For CaF2 (fluorite), the biaxial strain in the (001) plane is to be found at which the volume per atom comes to 13.62 Å³ ± 0.04 Å³. Each setting is calculated with PBEsol in VASP 6.6.1. Calculations are available only at the following settings: 0, +1.5, +3 and +4.5 %.

Run 1 is made at 0 %. It gives 13.32 Å³. Because stretching a crystal usually gives it more volume, a result that is too low tells us which side to search next. The protocol takes +3 % and obtains 13.90 Å³.

The last two runs, joined by a straight line, point to roughly +1.6 %. The closest setting that can be used is +1.5 %, and it yields 13.61 Å³. With this the target of 13.62 Å³ is met within the tolerance, and the search is complete.

All runs of this procedure are summarised in the following table, in chronological order.

```
strain (%)  volume per atom (Å³)
0                          13.32
3                          13.90
1.5                        13.61
```